### On locating a prescribed elastic constant C12 among crystals that contain calcium

The following question is considered: which of 11 crystals that contain calcium has an elastic constant C12 of 76.29 GPa, within 4.00 GPa? The elastic constant C12 is obtained with r2SCAN in VASP 6.6.1, one candidate after another.

For each candidate, the formation energy has already been calculated. The values are given below.

```
candidate         structure  formation energy (eV/atom)
CaIn3            Cu3Au type                      -0.402
CaH2                 rutile                      -0.546
Ca4As2O              I4/mmm                      -1.958
CaAs2O6               P-31m                      -1.984
CaSiO3     cubic perovskite                      -3.115
SrCaO2               P4/mmm                      -3.077
CaCu2S2              I4/mmm                      -1.003
CaO               rock salt                      -3.247
Ca3SiO                Pm-3m                      -1.638
Ca4Bi2O              I4/mmm                      -1.739
CaTeO4               I4_1/a                      -1.964
```

Among crystals that contain calcium, earlier results indicate that the elastic constant C12 is mostly lower where the formation energy is higher. The candidates are selected with this in mind.

As the first candidate, CaH2 is taken. Its elastic constant C12 comes out as 39.05 GPa. Since the value falls short of the target, a candidate with a lower formation energy is chosen, namely CaCu2S2 (-1.003 eV/atom). The calculation yields 27.54 GPa. For CaCu2S2, the result departs from the target instead of approaching it. The formation energy therefore cannot be the sole guide, and the search goes on. A crystal with a lower formation energy is needed because the last value is too low. The choice falls on CaTeO4 (formation energy -1.964 eV/atom), which gives 74.41 GPa. With this, the crystal that was sought has been found.